**Finding the biaxial strain in the (0001) plane that gives NiRu (R-3m) a chosen mean nearest-neighbour distance**

The aim is to find the biaxial strain in the (0001) plane at which NiRu (R-3m) has a mean nearest-neighbour distance of 2.5246 Å, within 0.0006 Å. The runs were made with CHGNet 0.3.0 in the chgnet package. For this question the available settings are 0, +1.2, +2.4 and +3.6 %. No other values can be computed.

The first run, at 0 %, gives 2.5319 Å. The first run used a setting at one end of the available range, and its result was too high. Only settings on one side of it remain, so the next run uses +2.4 %, which gives 2.5261 Å. The result approached the target but fell short, so the search continues at +3.6 %, which gives 2.5229 Å. Between +2.4 % and +3.6 %, two neighbouring settings, the result passes the target of 2.5246 Å, yet neither run lands within the tolerance. The best available setting is +2.4 %, which gives 2.5261 Å. Joining the two results with a straight line suggests about +3.0 %.